# Reaching a target minimum direct gap in InAlSb2 (P-4m2) by adjusting the biaxial strain in the (110) plane

We seek the biaxial strain in the (110) plane at which InAlSb2 (P-4m2) has a minimum direct gap of 1.43 eV, to within 0.03 eV. The answer comes from B3LYP calculations run in PySCF. The geometries used here come from an earlier relaxation with PBEsol. Calculations are available only at -1, 0, +1 and +2 %.

At 0 %, the first calculation gives 1.64 eV.
This value is too high. One run does not show which way to move, so a second run is made at +1 %. It gives 1.49 eV.
The value moved toward the target but did not reach it. A run further along, at +2 %, gives 1.35 eV.
The search ends without a setting inside the tolerance. The target of 1.43 eV falls between the results for the adjacent settings +1 % and +2 %. The better of these is +1 %, which gives 1.49 eV. Interpolating linearly between them gives roughly +1.4 %.

Table 1 gathers the runs described in this section. Each row corresponds to one run, in the order performed.

| strain (%) | minimum direct gap (eV) |
|---|---|
| 0 | 1.64 |
| 1 | 1.49 |
| 2 | 1.35 |